We looked among 13 crystals that contain platinum for one whose mean nearest-neighbour distance came to 2.491 Å, within 0.010 Å, calculating one candidate after another with PET-OMat-S in UPET. The mean atomic mass was already known for every candidate, as the table below lists.

```
candidate    structure  mean atomic mass (u)
MnNi6Pt         P4/mmm                    75
Ti2NbPt        Heusler                    96
Ti4NiPt3Ge4        R3m                    94
CoCu2Pt3          P3m1                   129
MnFe5Co2Pt2     P4/mmm                    84
LiCdAu2Pt4        Pmmm                   162
CoCu6Pt         P4/mmm                    79
Cu2PtRh         P4/mmm                   106
HgPtPb4           I422                   204
Ti4Pt3RuSi8         Pm                    69
TiPtRuSi2        I-4m2                    80
Cr3Pt         P6_3/mmc                    88
PtSnO2            R-3m                    86
```

Earlier results for crystals that contain platinum showed that those with a higher mean atomic mass mostly had a larger mean nearest-neighbour distance, and this guided the choice. The calculation for HgPtPb4, the first candidate, gave 3.075 Å. That was too high, so the next candidate had a lower mean atomic mass: Cu2PtRh, with 106 u. It gave 2.584 Å. Too high, and the search moved to a lower mean atomic mass, choosing Cr3Pt (88 u), which gave 2.497 Å. This was the crystal in question, since its value lay within the tolerance of the target.